### The elastic constant C44 of crystals of space group P3m1 and the search for a target value

This search looked for a crystal among 10 crystals of space group P3m1 with an elastic constant C44 of 26.71 GPa, within 1.00 GPa. The elastic constant C44 was computed one candidate at a time, with r2SCAN+rVV10 in the unnamed plane-wave code.

The table below lists the mean nearest-neighbour distance of each candidate, taken from earlier calculations.

```
candidate  mean nearest-neighbour distance (Å)
PbCl2                                   2.9100
ZrSeS                                   2.6216
Al3As2P                                 2.4085
Zn2TeSe                                 2.4937
PbBr2                                   3.0414
PbI2                                    3.2358
PtSO                                    2.2040
In3As2P                                 2.5896
GaAlP2                                  2.3592
ScInGe2S5                               2.5260
```

For crystals of space group P3m1, earlier results had shown that a larger mean nearest-neighbour distance mostly went with a lower elastic constant C44. The next candidate was chosen with this in mind.

The search began with PbBr2. Its elastic constant C44 came out as 7.30 GPa. Because the result was too low, the search turned to a smaller mean nearest-neighbour distance. ZrSeS, with a mean nearest-neighbour distance of 2.6216 Å, gave 10.21 GPa. This was too low, so a crystal with a smaller mean nearest-neighbour distance was chosen next: PtSO, whose mean nearest-neighbour distance was 2.2040 Å. It gave 38.02 GPa. A linear estimate from the last two results placed the target at a mean nearest-neighbour distance of about 2.3738 Å. The nearest candidate left was GaAlP2 (2.3592 Å), which gave 42.60 GPa. The result for GaAlP2 did not follow the rule of thumb and moved away from the target. Other factors besides the mean nearest-neighbour distance must have played a part, and the search went on. Since the result was above the target, I moved to a larger mean nearest-neighbour distance and took In3As2P (2.5896 Å). This gave 26.50 GPa. This identified the crystal that had been sought, so no more candidates were checked.